A target effective electron mass among crystals of space group R3m

The search covers 13 crystals of space group R3m. The target is an effective electron mass of 0.340 mₑ with a tolerance of 0.030 mₑ, and each candidate is calculated singly with r2SCAN+rVV10 in VASP 6.6.1. The geometries used here come from an earlier relaxation with PBE.

Previous calculations have determined the minimum direct gap of all candidates. The table gives these results.

<table>
<tr><th>candidate</th><th>minimum direct gap (eV)</th></tr>
<tr><td>Al5As3P2</td><td>2.543</td></tr>
<tr><td>MgScGaO4</td><td>3.631</td></tr>
<tr><td>AlGa3InP5</td><td>1.496</td></tr>
<tr><td>ZnSnO2</td><td>0.990</td></tr>
<tr><td>Zr2Rh2BiSb</td><td>1.571</td></tr>
<tr><td>AlGa4P5</td><td>2.063</td></tr>
<tr><td>AlGa3InAs5</td><td>0.413</td></tr>
<tr><td>AlGa3P4</td><td>2.010</td></tr>
<tr><td>AlGa4As5</td><td>0.792</td></tr>
<tr><td>LaScSb2O6</td><td>3.804</td></tr>
<tr><td>Al4Ga3As7</td><td>1.213</td></tr>
<tr><td>AlGa3InN5</td><td>1.113</td></tr>
<tr><td>AlGa4N5</td><td>2.249</td></tr>
</table>

Earlier results for crystals of space group R3m show that a larger minimum direct gap mostly goes with a larger effective electron mass. This trend guides the choice of candidates.

The search starts with MgScGaO4, which gives 0.424 mₑ.

Too high a value calls for a smaller minimum direct gap. The candidate AlGa4N5, with 2.249 eV, is calculated next and gives 0.186 mₑ.

This result is too low. A crystal with a larger minimum direct gap is taken next. This is Al5As3P2, with a minimum direct gap of 2.543 eV, and it gives 0.323 mₑ.

With this result the sought crystal is found. The search is complete.